**TaCoIrRu (Pmmm): setting the density by strain along [100] under uniaxial stress**

The task is to find the strain along [100] under uniaxial stress at which the density of TaCoIrRu (Pmmm) reaches 16.00 g/cm³, within 0.01 g/cm³. We answer this with r2SCAN calculations in VASP. You can pick from -1.6, -0.8, 0, +0.8 and +1.6 %, and no other settings are possible for the runs.

Our starting point is 0 %, with a result of 16.03 g/cm³.

The result so far is too high. Since stretching a crystal usually lowers its density, the next run uses +1.6 %, which gives 15.97 g/cm³.

A linear estimate from the last two runs points to about +0.80 %. We take +0.8 %, the closest available setting, and get 16.00 g/cm³.

The result lies within the tolerance, which completes the search.